The lattice parameter c of Si2GeSn (P31m) versus the share of Ge replaced by C, and where it meets the target

Using PET-MAD-S 1.6 in UPET 0.3.1, I searched for the share of Ge replaced by C at which Si2GeSn (P31m) has a lattice parameter c of 6.284 Å, within 0.030 Å. Settings other than 0, 33.3, 66.7 and 100 % could not be run, so only those values are covered.

At 33.3 %, the first calculation comes out at 6.515 Å. To see which way to go from a value that is too high, a second run at 100 % is needed. It gives 6.132 Å. The last two results, joined by a straight line, hit the target at roughly 74 %. So next is 66.7 %, giving 6.265 Å. That is within tolerance of the target, so the search stops here.